## Target density of KTiCuN2 (P-4m2) reached through the biaxial strain in the (001) plane

Calculations with PBEsol in GPAW are used to find the biaxial strain in the (001) plane at which KTiCuN2 (P-4m2) has a density of 3.838 g/cm³, to within 0.004 g/cm³. No settings other than -0.5, 0, +0.5 and +1 % were considered in the runs.

Starting at 0 %, a value of 3.810 g/cm³ is obtained. So far the value is too low. −0.5 % is tried next, since stretching a crystal usually lowers its density. It gives 3.840 g/cm³. This result lies within the tolerance, so no further runs are made. Interpolation between the runs places exactly 3.838 g/cm³ at about −0.467 %.